MgB2 (P6/mmm): finding the share of Mg replaced by Hf that gives a chosen transverse speed of sound

This section determines the share of Mg replaced by Hf at which MgB2 (P6/mmm) attains a transverse speed of sound of 5.29 km/s, with a tolerance of 0.10 km/s. All runs use PBEsol in VASP 6.6.1. The available runs are limited to 0, 33.3, 66.7 and 100 %.

The search starts at 66.7 %, where the value is 5.00 km/s. This is too low. One run does not show which way to go, so a second run follows at 0 %. It gives 6.73 km/s.

The results at 0 % and 66.7 % bracket the target. A run at 33.3 %, which lies between them, yields 5.27 km/s. The tolerance is satisfied. The search therefore ends. The exact target of 5.29 km/s would lie at roughly 32.8 %, by interpolation between the runs.